# Biaxial strain in the (0001) plane as a means of setting the mean nearest-neighbour distance of In4Te2SeS (P3m1)

The aim is to find the biaxial strain in the (0001) plane at which In4Te2SeS (P3m1) has a mean nearest-neighbour distance of 2.699 Å, to within 0.001 Å. Calculations were carried out with PBE+D3(BJ) in the unnamed code. The setting may take the values -3, -2, -1 and 0 % and no others.

The first run, at -1 %, gives 2.714 Å.
The result up to this point is too high. Given that stretching a crystal usually moves its atoms apart, the setting -2 % is taken next, and it gives 2.707 Å.
The last two runs, joined by a straight line, point to approximately -3.1 %. At -3 %, the closest available setting, the value is 2.699 Å.
This value meets the target within the tolerance, and the search is therefore complete.

The runs described above are listed below in the order in which they were carried out.

```
strain (%),mean nearest-neighbour distance (Å)
-1,2.714
-2,2.707
-3,2.699
```